# A search among crystals of space group Cm for a given shear modulus

This page tracks a search through 12 crystals of space group Cm for a shear modulus of 46 GPa within 4 GPa, with each candidate calculated separately in Quantum ESPRESSO at the PBEsol level.

For each candidate, the mean nearest-neighbour distance is known from earlier work, and the table below summarises it.

```
candidate	mean nearest-neighbour distance (Å)
AsP2N5	1.6938
Al3SbAsP	2.4345
Sc2AlInN4	2.1533
Zn3CdSe4	2.4627
Mg2TeSe	2.6322
GeSnS2	2.6216
Y2HfGeO7	1.9103
AlGa2AsP2	2.3725
Al2Se2S	2.3311
GaAlN2	1.9078
AlGa2P2N	2.0776
Cd2TeSe	2.6879
```

Among crystals of space group Cm, a larger mean nearest-neighbour distance has mostly gone together with a lower shear modulus in earlier results. We use this to choose the next candidate. The search begins with Mg2TeSe, at 12 GPa. Below target. The next choice is AlGa2AsP2, with a smaller mean nearest-neighbour distance of 2.3725 Å. Its result is 47 GPa. Since the result agrees with the target value, 46 GPa, within the tolerance, this is the crystal we wanted.